The question is which of 13 point defects in crystals that contain mercury has a change in volume per atom of 1.688 %, within 0.200 %. The change in volume per atom is calculated for one candidate at a time with r2SCAN in VASP 6.6.1. For each candidate we already have the distance to the site's neighbours from earlier calculations:

```
candidate    crystal structure                      defect  mean distance to neighbours (Å)
Cu2HgBr4                 I-42m  Ag-doped, cell of 35 atoms                           2.6761
HgCdSe2                 Pmn2_1                      25% Bi                           2.9223
Hg3S2Cl2                 I2_13                      25% Se                           2.7809
Zn4Hg2TeSe5               P3m1                      25% Tl                           2.9102
MgHgTeSe                   R3m  Cu-doped, cell of 28 atoms                           2.4929
Cd3Hg3Te4S2                 Pm  Sb-doped, cell of 24 atoms                           2.7509
Hg2SeS                    P3m1   I-doped, cell of 36 atoms                           3.0885
BeCdHgSe3                 P3m1  Au-doped, cell of 24 atoms                           2.5699
ZnHgSn2Sb4                 I-4                      20% Tl                           2.8954
CdHg4S5                   Imm2                      20% As                           2.5992
CdHg2Te3                  P3m1  As-doped, cell of 24 atoms                           2.5865
Cd2HgSe3                 I-4m2  As-doped, cell of 30 atoms                           2.5886
HgZnTe2                    R3m  Au-doped, cell of 28 atoms                           2.7313
```

In point defects in crystals that contain mercury, the distance to the site's neighbours and change in volume per atom have tended to move together in earlier results: a larger distance to the site's neighbours mostly means a larger change in volume per atom. That guides the search. The first candidate, ZnHgSn2Sb4 with 20% Tl, gives 1.122 %. That falls short, so the next candidate is HgCdSe2 with 25% Bi, with a larger distance to the site's neighbours of 2.9223 Å. Its result is 4.021 %. That is too high, so the next candidate should have a smaller distance to the site's neighbours: Zn4Hg2TeSe5 with 25% Tl, with 2.9102 Å. It gives 1.624 %. With this result the crystal counts as a match for 1.688 %, and no further candidates need to be checked.